With HSE06@PBE in GPAW, 13 films with (001) faces that contain germanium are calculated one at a time until an ionisation energy within 0.10 eV of 5.37 eV is found. The structures used here come from an earlier relaxation carried out with PBEsol.

Values of band gap from earlier calculations are given for all candidates in the table below.

```
candidate       crystal structure                    film  band gap (eV)
GeSnO4(001)                P2_1/c                   7.6 Å            2.6
ZrGeO4(001)                I4_1/a                  10.5 Å            5.8
Ge3Sn2O10(001)                  –  7 Å, Sn at the surface            1.9
SiGeN2O(001)                 P2_1                  19.2 Å            4.3
SiGe4(001)                   C2/m         8.5 Å, H-capped            2.0
Ge2PbSe3(001)                   –  9 Å, Ge at the surface            1.1
SiGeO4(001)               P-42_1m                  11.1 Å            2.8
Hf3Ge2O10(001)                  –  8 Å, Ge at the surface            4.3
GeO2(001)                    Pbcn                   4.8 Å            5.3
Zr3Ge2O10(001)                  –  8 Å, Ge at the surface            4.4
Si3GeO8(001)                 Immm                   9.1 Å            4.1
SiGe(001)                    C2/c        13.9 Å, H-capped            1.6
Ge(001)                  P4_32_12        10.5 Å, H-capped            1.7
```

Among films with (001) faces that contain germanium, earlier calculations indicate that a larger band gap usually goes with a higher ionisation energy, and the search is guided accordingly.

1. The calculation of Zr3Ge2O10(001), as first candidate, yields 8.30 eV.
2. Since the value lies above the target, SiGe(001) is chosen for its smaller band gap of 1.6 eV. Its result is 5.04 eV.
3. Linear estimate from the last two results: a band gap of about 1.9 eV. The closest candidate left is Ge3Sn2O10(001), at 1.9 eV, which gives 7.07 eV.
4. On a linear estimate the target corresponds to a band gap of about 1.6 eV. Among those left, Ge(001) lies closest with 1.7 eV. Its result is 5.31 eV.

This is the crystal that was sought, and the search ends.